## Screening crystals of space group P-4m2 that contain nitrogen by band gap

Goal: a band gap of 0.35 eV, within 0.07 eV, among 12 crystals of space group P-4m2 that contain nitrogen. The band gap comes from LAK calculations in VASP, one candidate at a time.

The following table shows the volume per atom of the candidates, as obtained in earlier calculations.

| candidate | volume per atom (Å³) |
|---|---|
| GaIn3N4 | 15.014 |
| YGaN2 | 15.064 |
| B2PN | 8.853 |
| Al2AsN | 15.924 |
| GaAs3N4 | 14.609 |
| Ga2PN | 16.007 |
| InBN2 | 10.303 |
| InAsN2 | 15.246 |
| GaAl3N4 | 10.797 |
| ScInN2 | 15.526 |
| In2AsN | 22.293 |
| GaInN2 | 13.890 |

Among crystals of space group P-4m2 that contain nitrogen, the volume per atom and the band gap have mostly moved in opposite directions in earlier results: where the volume per atom is larger, the band gap is usually smaller. The search uses this as a guide.

The calculation for In2AsN, the first candidate, gives 0.00 eV. Too low, so I pick Ga2PN, whose volume per atom is smaller at 16.007 Å³. Its result is 0.29 eV. That matches the target of 0.35 eV, and the search stops after two runs.